# Searching crystals that contain oxygen for a target band gap

Which of 11 crystals that contain oxygen has a band gap of 2.0 eV, within 0.1 eV? The band gap is calculated for one candidate at a time, with PBEsol in VASP.

Earlier calculations give the mean nearest-neighbour distance for every candidate. These values are listed here.

```
candidate   structure  mean nearest-neighbour distance (Å)
ScAgO2       I4_1/amd                                 2.13
Ba2PbAs2O8         P1                                 1.91
LaYGa2O6        Fm-3m                                 2.07
Zr2HfNbO8         I-4                                 2.03
InCuSnO4       Pmc2_1                                 2.11
Ti6O            P-31m                                 2.07
NbAg3O4          C2/c                                 1.97
Li4Nb4S7O          Cm                                 2.38
BaCa3O          Pm-3m                                 2.85
Li2CdGeO4        C2/m                                 1.98
AsO2             C2/c                                 1.86
```

Known trend for crystals that contain oxygen: as mean nearest-neighbour distance rises, band gap mostly falls. The choice of candidates follows this.

1. Starting candidate: Zr2HfNbO8, with 0.0 eV.
2. The value is too low, so the search moves to a smaller mean nearest-neighbour distance. AsO2 has 1.86 Å, and its result is 2.1 eV.

This is the crystal the search was for. The search ends.